## Screening crystals of four elements for a target density

Among 11 crystals of four elements, the one with a density of 3.644 g/cm³, within 0.090 g/cm³, was sought by calculating one candidate after another with PET-OMat-S+D3(BJ) in UPET.

Known values of the mean atomic mass for all candidates are collected in the following table.

```json
[
  {"candidate": "BiSbSe2I2", "structure": "Pmn2_1", "mean atomic mass (u)": 124},
  {"candidate": "Ga2Sb2Te3S3", "structure": "Cm", "mean atomic mass (u)": 86},
  {"candidate": "GaIn3Se2S2", "structure": "Pm", "mean atomic mass (u)": 80},
  {"candidate": "AlB5Sb3N3", "structure": "C2", "mean atomic mass (u)": 41},
  {"candidate": "H4CSN2", "structure": "Pnma", "mean atomic mass (u)": 10},
  {"candidate": "In8TeSe6S", "structure": "R3m", "mean atomic mass (u)": 97},
  {"candidate": "Li2Sc2TeSe3", "structure": "R3m", "mean atomic mass (u)": 59},
  {"candidate": "Sb2TeSeS", "structure": "Pm", "mean atomic mass (u)": 96},
  {"candidate": "Sb2TeSeS", "structure": "P2/m", "mean atomic mass (u)": 96},
  {"candidate": "Rb2Au2I5Cl", "structure": "Cm", "mean atomic mass (u)": 123},
  {"candidate": "AlGaIn3As5", "structure": "Cm", "mean atomic mass (u)": 82}
]
```

Among crystals of four elements, a higher mean atomic mass has mostly gone along with a higher density in earlier results, which served as a guide in this search.

H4CSN2 is taken first, and its density comes to 1.527 g/cm³. Since the result lies below the target, the next candidate has a higher mean atomic mass. It is Li2Sc2TeSe3, at 59 u, and it gives 3.643 g/cm³. This crystal meets the target within the tolerance and ends the search.